Searching crystals of space group P3m1 for a target maximum zone-centre phonon frequency without LO shift

We screen 12 crystals of space group P3m1 for a maximum zone-centre phonon frequency without LO shift of 871 cm⁻¹, with a tolerance of 30 cm⁻¹. Each calculation uses SevenNet-l3i5 in SevenNet and treats a single candidate.

Each candidate is listed with its known mean atomic mass.

```
candidate   mean atomic mass (u)
MgCd5Se3S3                  76.6
ZnGeN2                      41.5
CdHgS2                      94.3
NaLiO2                      15.5
In2PdSn                    113.7
Cu2AgAuSn4                 113.3
TiTaVC3                     52.6
CaZnCd2O4                   49.3
LiGaS2                      35.2
Si3CO8                      18.7
HfTiCN                      63.1
GaCuSO                      45.3
```

Earlier results for crystals of space group P3m1 show that a higher mean atomic mass mostly goes with a lower maximum zone-centre phonon frequency without LO shift. This trend guides the choice of candidates.

1. Our first candidate, CdHgS2, yields 271 cm⁻¹.
2. The result undershoots. A lower mean atomic mass should help, so we take LiGaS2 (35.2 u). It returns 453 cm⁻¹.
3. This falls short of the target. The next candidate has a lower mean atomic mass. We choose NaLiO2, with 15.5 u, which yields 866 cm⁻¹.

The target, 871 cm⁻¹, is thus met by this crystal. In total the search took three runs.